For Mg2CdHgTe4 (Cm), the biaxial strain in the (010) plane is sought that gives a volume per atom of 35.9 Å³ to within 0.1 Å³. Each setting is evaluated with PBE in VASP 6.6.1. Calculations are available only at -1, 0, +1 and +2 %, so the question can be answered only for these settings.

Starting at 0 %, the calculation returns 35.5 Å³.

It is known that stretching a crystal usually gives it more volume. With the current value too low, the search therefore continues at +1 %, where the result is 35.9 Å³.

That value is acceptable, and the search is complete.